Which of the 16 films with (11-20) faces has an ionisation energy of 5.18 eV, give or take 0.08 eV? I checked one candidate at a time with r2SCAN+rVV10 calculations in VASP 6.6.1. All structures had been relaxed beforehand with PBEsol.

Earlier calculations already give the band gap of every candidate, listed below.

\begin{tabular}{lrrr}
\hline
candidate & crystal structure & film & band gap (eV) \\
\hline
BaHfN2(11-20) & R3m & 9.1 Å & 0.608 \\
Ge2SnSe2S(11-20) & P3m1 & 4.0 Å & 1.294 \\
AlIn2Sb2As(11-20) & P3m1 & 6.6 Å & 0.420 \\
CdPbTeSe(11-20) & R3m & 6.4 Å & 1.951 \\
Zn2SeS(11-20) & R3m & 7.8 Å & 2.711 \\
BaHfS3(11-20) & P3m1 & 8.9 Å & 2.050 \\
GaInN2(11-20) & P3m1 & 10.1 Å & 1.009 \\
Ga2In2SbAsP2(11-20) & – & 8 Å, Sb at the surface & 1.508 \\
AlBN2(11-20) & – & 9 Å, Al at the surface & 3.088 \\
Li2Ga2TeS3(11-20) & – & 8 Å, Te at the surface & 2.086 \\
Ga2AsN(11-20) & P3m1 & 3.6 Å & 2.344 \\
GaCuSeS(11-20) & P3m1 & 7.7 Å & 0.956 \\
SnPbTeS(11-20) & R3m & 4.3 Å & 1.421 \\
LiGaS2(11-20) & – & 8 Å, S at the surface & 2.568 \\
AgBiS2(11-20) & R-3m & 8.0 Å & 1.007 \\
MgZnSe2(11-20) & P3m1 & 8.2 Å & 2.964 \\
\hline
\end{tabular}

The guide here was a trend from earlier results for films with (11-20) faces, in which a larger band gap mostly comes with a higher ionisation energy.

1. LiGaS2(11-20) came first and gave 6.37 eV.
2. Since the result was too high, I moved to a crystal with a smaller band gap, SnPbTeS(11-20) (1.421 eV), and got 4.84 eV.
3. The last two results, joined by a straight line, point to a band gap of about 1.676 eV. Among those left, Ga2In2SbAsP2(11-20) is closest with 1.508 eV. Its result was 5.25 eV.

Since this is within the tolerance, this crystal is the answer, found after three runs.